A formation energy of -1.431 eV/atom, within 0.090 eV/atom, is sought among 9 crystals of space group P-1. Candidates are calculated one after another with LDA in SIESTA.

The table lists the candidates with their volume per atom. The values come from earlier calculations.

| candidate | volume per atom (Å³) |
|---|---|
| TaNbW2Si8 | 13.7 |
| Hf2SiGeO8 | 10.2 |
| MnReS4 | 16.3 |
| ZnSn3O4 | 16.6 |
| HfSiGePbO8 | 10.7 |
| Y2Sc4AlInN8 | 11.6 |
| Sn5PbO8 | 16.2 |
| HfSi2GeO8 | 9.1 |
| Pb2SeS | 26.7 |

For crystals of space group P-1, earlier results link a larger volume per atom with a higher formation energy in most cases. The choice of the next candidate followed this rule.

The search starts with Hf2SiGeO8. The result is -3.161 eV/atom. The value is too low. The search moves to a larger volume per atom. ZnSn3O4, with 16.6 Å³, gives -1.440 eV/atom. This crystal is therefore the one sought.